# Which strain along [100] under uniaxial stress gives KCuMoN2 (P-4m2) the wanted mean nearest-neighbour distance

Goal: find the strain along [100] under uniaxial stress at which the mean nearest-neighbour distance of KCuMoN2 (P-4m2) reaches 2.1976 Å, within 0.0008 Å. Calculations with PBE in GPAW are used to answer this. Available settings for the runs: -1.5, -1, -0.5 and 0 %, and no others.

At 0 %, the first calculation returns 2.2136 Å. Because stretching a crystal usually moves its atoms apart, a value that is too high means stepping toward −1 %. Result: 2.2026 Å. Drawing a straight line through the two latest results puts the target at about −1.45 %, so −1.5 % is used as the nearest available setting. Result: 2.1976 Å. That is within tolerance, so the search stops here.

Every run mentioned above appears in the table below, in run order.

<table>
<tr><th>strain (%)</th><th>mean nearest-neighbour distance (Å)</th></tr>
<tr><td>0</td><td>2.2136</td></tr>
<tr><td>−1</td><td>2.2026</td></tr>
<tr><td>−1.5</td><td>2.1976</td></tr>
</table>